A crystal with a chosen shear modulus among crystals of space group P2/m

Among 15 crystals of space group P2/m, the task is to find one with a shear modulus of 156.5 GPa, within 5.0 GPa. Candidates were run with PET-MAD-S 1.6 in UPET 0.3.1, one by one. For reference, here is the volume per atom of every candidate, taken from previous calculations.

| candidate | volume per atom (Å³) |
|---|---|
| ScAl2InN4 | 10.0 |
| Ta6CN5 | 10.8 |
| Pb2SeS | 28.1 |
| TiTaNb2C4 | 11.0 |
| TaW3 | 16.4 |
| Ti2TaNbN4 | 10.1 |
| Na2LiSc3S6 | 18.4 |
| Sc2InBN4 | 12.9 |
| La4H3N3 | 17.2 |
| YSc5N6 | 11.8 |
| ScNbMo2 | 17.4 |
| Nb6CN5 | 11.0 |
| Y5InN6 | 14.4 |
| Sc5GaN6 | 11.0 |
| ZrHfTiN3 | 11.1 |

Among crystals of space group P2/m, a larger volume per atom has mostly gone with a lower shear modulus in earlier results, and the search uses this.

The search begins with Nb6CN5, which gives 95.5 GPa. Since the value is too low, the next candidate should have a smaller volume per atom. That is ScAl2InN4, at 10.0 Å³, and it yields 155.3 GPa. This crystal is the one we were looking for, so the search stops here.